Problem: which of the 12 films that contain chlorine has an electron affinity of 1.5 eV, to within 0.1 eV? The electron affinity is calculated with HSE06@PBE in GPAW, one candidate at a time. The geometries used here come from relaxations with r2SCAN.

We begin with the band gap of each candidate, known from earlier calculations.

```
candidate        crystal structure                     film  band gap (eV)
YTeCl(11-20)                P6_3mc                    4.2 Å          2.926
InCl(001)                     Cmcm                   15.8 Å          2.150
CsGeCl3(11-20)                 R3m                   11.6 Å          3.630
CaClF(11-20)              P6_3/mmc                    7.9 Å          6.901
KClO3(010)                  P2_1/m                    8.4 Å          6.742
SrCl2(110)                fluorite                   17.1 Å          5.854
NaAgCl2(001)                     –  11 Å, Na at the surface          3.244
BaCSNCl(010)                P2_1/m                    4.6 Å          5.356
Rb2ICl(110)                 P4/mmm                   14.6 Å          4.365
K5Br2Cl3(100)                 C2/m                   13.3 Å          5.087
Cs3BrCl2(11-20)              P-3m1                    9.9 Å          5.003
BaCl2(111)                fluorite                    8.4 Å          6.609
```

In earlier results for films that contain chlorine, the band gap and electron affinity mostly move in opposite directions, a larger band gap going with a smaller electron affinity. This shapes the choice.

Starting with K5Br2Cl3(100), the calculated electron affinity is 2.2 eV. Above target, so the next candidate has a larger band gap. This is BaCl2(111), at 6.609 eV, giving 1.5 eV. We have found the crystal matching 1.5 eV, after two runs.